Cd2TeSe (R3m): finding the right share of Te replaced by S for a target lattice parameter c

Take Cd2TeSe (R3m). Which share of Te replaced by S gives it a lattice parameter c of 7.57 Å, to within 0.02 Å? We'll find out by running PBEsol in VASP 6.6.1. We can't pick any setting we like. We can run at 0, 33.3, 66.7 and 100 %, and only there.

Start with 100 %. It comes out at 7.31 Å. The first run used the extreme setting. Its value came out too low. That leaves one direction. We try 33.3 % and get 7.56 Å. Close enough to 7.57 Å. We can stop.